## Choosing the biaxial strain in the (110) plane that gives MnFe3 (P4/mmm) a target density

For MnFe3 (P4/mmm), we look for the biaxial strain in the (110) plane at which the density comes to 7.64 g/cm³, allowing a deviation of 0.01 g/cm³. Each run uses MEAM in LAMMPS 22 Jul 2025. Calculations are available only at the following settings: -2, -1, 0, +1 and +2 %.

The first run, at 0 %, gives 7.78 g/cm³. So far the result is too high. We know that stretching a crystal usually lowers its density. Following that, the next run uses +1 % and yields 7.71 g/cm³. Next, a straight line through the two latest points suggests about +2.0 %. The nearest available choice, +2 %, yields 7.64 g/cm³. Since this result is within the tolerance of the target, no further run is needed.